**Finding the number of layers that gives InS (R-3m) the wanted band gap**

The question for InS (R-3m) is which number of layers puts its band gap at 0.90 eV, allowing 0.03 eV either way. We find out with LDA calculations in FLEUR. All structures used here had first been relaxed with HSE06+D3. Only the settings 1, 2, 3 and 4 layers were available for the calculations.

The search begins at 2 layers, with a result of 1.16 eV. Since the value is too high and one run leaves the direction open, we add a run at 3 layers, giving 0.99 eV. The step helped but fell short, so we push on to 4 layers. The result is 0.89 eV. With this result inside the tolerance, we can stop the search.

The table below lists all the runs described above, in the order in which they were made.

```
layers  band gap (eV)
2                1.16
3                0.99
4                0.89
```